Screening crystals of three elements for a desired band gap

This search covers 9 crystals of three elements. The target is a band gap of 1.29 eV, within 0.05 eV, calculated with PBE in CP2K 2026.2 for one candidate at a time. Before these calculations, the structures were relaxed with PBEsol, which is not the method used here.

The mean atomic mass is already known for each candidate and is listed below.

| candidate | structure | mean atomic mass (u) |
|---|---|---|
| TaNbC2 | Pmm2 | 74.5 |
| AlIn3N4 | Pm | 53.4 |
| Rb3MnF6 | I4/mmm | 42.5 |
| NbInC2 | P6_3mc | 57.9 |
| Li2PbO3 | Cmc2_1 | 44.8 |
| NaNbO3 | R3c | 32.8 |
| Hf2CS | P6_3/mmc | 100.3 |
| AlCuAg2 | P3m1 | 76.6 |
| Zn2TeS | R3m | 72.6 |

Within crystals of three elements, earlier data show that crystals with a higher mean atomic mass mostly have a smaller band gap. This is used to direct the search.

For the first candidate, Zn2TeS, the band gap is found to be 0.34 eV. The result falls short of the target, so the search turns to a lower mean atomic mass. With AlIn3N4, whose mean atomic mass is 53.4 u, the value is 0.42 eV. This is too low, so a crystal with a lower mean atomic mass is taken next: NaNbO3, whose mean atomic mass is 32.8 u. It gives 2.67 eV. The last two results, joined by a straight line, point to a mean atomic mass near 45.4 u. The closest remaining candidate, Li2PbO3 (44.8 u), gives 1.28 eV. The calculation for Li2PbO3 gives 1.28 eV, which meets the target after four runs.